The aim is to find the strain along [111] under uniaxial stress at which the density of BeS (zinc blende) reaches 2.383 g/cm³, within 0.005 g/cm³. This is determined by calculations with PET-OMAD-S in UPET. Calculations are available only at the following settings: -3, -1.5, 0, +1.5 and +3 %.

The search begins at 0 %, where the result is 2.406 g/cm³. The present value is too high. As stretching a crystal usually lowers its density, the appropriate next setting is +3 %. The calculation at this setting gives 2.358 g/cm³. A linear estimate based on the last two results places the target near +1.4 %. The run is made at the closest available setting, +1.5 %, and yields 2.383 g/cm³. This result is within the tolerance, and the search ends after three runs.